The minimum optical phonon frequency of MgF2 (rutile) depends on the biaxial strain in the (001) plane. Runs with PBEsol in VASP 6.6.1 are used to find where it comes to 62.9 cm⁻¹, within 2.0 cm⁻¹. Runs can only be done at -3.6, -2.4, -1.2 and 0 %. Nothing in between is available.

At 0 %, the first calculation yields 83.3 cm⁻¹.

With the first run at an extreme setting giving too high a value, there was only one way to go, and -2.4 % was run next, giving 62.1 cm⁻¹.

This meets the tolerance, which ends the search after two runs.

Between the runs, interpolation gives about -2.31 % as the point of exactly 62.9 cm⁻¹.